TiTaO4 (Cmmm): finding the pressure that gives a chosen maximum atomic spin moment

At what pressure does the maximum atomic spin moment of TiTaO4 (Cmmm) reach 0.413 μB, within 0.006 μB? Calculations with PBEsol in SIESTA answer this question. Calculations can be run only at the settings 0, 2.5, 5, 7.5 and 10 GPa.

A first calculation at 0 GPa gives 0.430 μB. The opening run sat at one end of the range of settings. Its value is too high. This leaves only the settings on one side. The search continues with 5 GPa, which yields 0.356 μB. The target lies between the results at 0 GPa and 5 GPa. The next run is therefore at 2.5 GPa, between the two, and gives 0.398 μB. Between the neighbouring settings 0 GPa and 2.5 GPa, the result passes the target of 0.413 μB. Neither setting comes within the tolerance. The closest value belongs to 2.5 GPa and is 0.398 μB. An estimate by straight-line interpolation gives about 1.3 GPa for the target.